Biaxial strain in the (10-10) plane needed for a given phonon-limited hole mobility at 300 K in the strained plane in SiC (wurtzite)

At which biaxial strain in the (10-10) plane does SiC (wurtzite) reach a phonon-limited hole mobility at 300 K in the strained plane of 207.61 cm²/(V s), within 4.00 cm²/(V s)? Runs with PBEsol in Quantum ESPRESSO answer this. Mobilities combine HSE06 bands (VASP) with GGA electron–phonon couplings (Quantum ESPRESSO). The grid of settings is fixed at 0, +1.5, +3 and +4.5 %, so every run has to use one of these.

At 0 % the result is 129.99 cm²/(V s).

Starting at an end of the range gave a value that was too low. That leaves settings on one side only. The next run uses +3 % and gives 205.34 cm²/(V s).

This is within tolerance of the target, so the search ends.